For Ba2YNbO6 (Fm-3m), which strain along [111] under uniaxial stress gives a maximum zone-centre phonon frequency without LO shift of 777.02 cm⁻¹, within 0.60 cm⁻¹? I find out by running PBE calculations in VASP. Keep in mind that the calculations cover just -0.75, 0, +0.75 and +1.5 %. Values in between were not computed.

I start at -0.75 % and get 778.74 cm⁻¹.

Because the first setting was already the last one available in its direction, a value that is too high leaves me with one side to search. I pick 0 % and obtain 775.89 cm⁻¹. Neither -0.75 % nor 0 % gives a result within the tolerance, although they are neighbours and 777.02 cm⁻¹ lies between their results. There is no setting in between to try. The closest is 0 %, at 775.89 cm⁻¹, and a straight line between the two results suggests about -0.30 %.